The aim is to establish the pressure for which the density of K4VBiCl12 (R-3m) lies within 0.03 g/cm³ of 3.31 g/cm³. To this end, runs at several settings were made with PBEsol in GPAW 26.7.0. It should be understood that results can be obtained solely at 0, 1.5, 3 and 6 GPa.

The initial run is made at 0 GPa. It gives 2.89 g/cm³.

At this stage the result is too low. It is known that pressure raises the density, and the search therefore moves to 3 GPa, where the value is 3.29 g/cm³.

The result is thus close enough to the target, and the search is complete after two runs.